Finding the share of Na replaced by Ag that gives Na3P (ReO3 type) a chosen density

This section finds the share of Na replaced by Ag at which the density of Na3P (ReO3 type) comes to 1.89 g/cm³, within 0.20 g/cm³, using calculations with PBEsol in the unnamed plane-wave code. Calculations are available only at 0, 22.2, 55.6, 77.8 and 100 %.

Starting at 77.8 %, the result is 4.34 g/cm³. The result lies above the target. Since one run cannot show the direction, a second one is made at 100 %. It yields 5.74 g/cm³. Going the other way, the next run is at 55.6 %, which gives 3.16 g/cm³. Drawing a straight line through the last two results puts the target near 34 %. The run is made at 22.2 %, the nearest available setting, and gives 1.80 g/cm³. The target is reached within the tolerance, and the search finishes here.